The question here is at which strain along [0001] under uniaxial stress the volume per atom of GeC (P6_3/mmc) reaches 16.138 Å³, within 0.030 Å³. Calculations with r2SCAN+rVV10 in VASP are used to answer it. Runs are possible at -3.6, -2.4, -1.2 and 0 % and at no other setting.

Starting at -3.6 %, the calculation gives 15.549 Å³. So far the result is too low. It is known that stretching a crystal usually gives it more volume, and this points to -2.4 % as the next setting. That run gives 15.740 Å³. A linear estimate from the last two runs puts the target at about +0.1 %. We run the nearest available setting, 0 %, and get 16.131 Å³. The value falls within the tolerance of the target, which completes the search in three runs.